At which biaxial strain in the (001) plane does the density of states near the Fermi level of TiAl3 (I4/mmm) reach 0.367 states/eV per atom? We allow a tolerance of 0.008 states/eV per atom and find the answer with PBEsol calculations in GPAW. We cannot choose any setting we like here. The only ones we can run are -3, -1.5, 0, +1.5 and +3 %.

Our first calculation is at 0 %, and the result is 0.436 states/eV per atom. This is too high. From one run alone we cannot tell which way to move, so a second run is made at +1.5 %. It gives 0.482 states/eV per atom.

The result moved away from the target, so we reverse the direction and run at -1.5 %. It gives 0.397 states/eV per atom. The last two runs define a straight line, and that line reaches the target near -2.6 %. The closest setting on offer is -3 %. It gives 0.364 states/eV per atom. With 0.364 states/eV per atom at -3 %, we have met the target of 0.367 states/eV per atom. The search took four runs.

The table below lists every run described above, in the order in which it was made.

| strain (%) | DOS within 0.2 eV of the Fermi level (states/eV per atom) |
|---|---|
| 0 | 0.436 |
| 1.5 | 0.482 |
| -1.5 | 0.397 |
| -3 | 0.364 |